A screen of crystals that contain nitrogen by minimum direct gap

The aim is to find, among 9 crystals that contain nitrogen, a crystal with a minimum direct gap of 2.5 eV within 0.2 eV. Candidates are calculated one after another with GLLB-SC in GPAW. Structural relaxation was done beforehand, with LDA. Each candidate is listed here with its mean atomic mass, which needs no new calculation.

```
candidate  structure  mean atomic mass (u)
YAlGa2N4          Pm                 38.92
Y2BrNF2        P-6m2                 51.62
Si2N2O        Cmc2_1                 20.04
SiGeN2O           Cm                 28.95
Si3N4         P6_3/m                 20.04
Si3N4           P31c                 20.04
Ge3N4           P31c                 39.13
In5BN6          P31m                 55.75
AlN         wurtzite                 20.49
```

Within crystals that contain nitrogen, those with a higher mean atomic mass have mostly shown a smaller minimum direct gap in earlier results, and this guides the search. First in line is Si2N2O, with a calculated value of 8.2 eV. Since the value is too high, we turn to Y2BrNF2, with a higher mean atomic mass of 51.62 u. The result is 5.0 eV. This is too high, so a crystal with a higher mean atomic mass is tried next: In5BN6, whose mean atomic mass is 55.75 u. It gives 0.9 eV. No match was found. The expected mean atomic mass lies between 51.62 u and 55.75 u, based on the results collected and on the rule that steered the search. None of the candidates not yet tried falls inside this interval. The one that came closest was In5BN6, with 0.9 eV.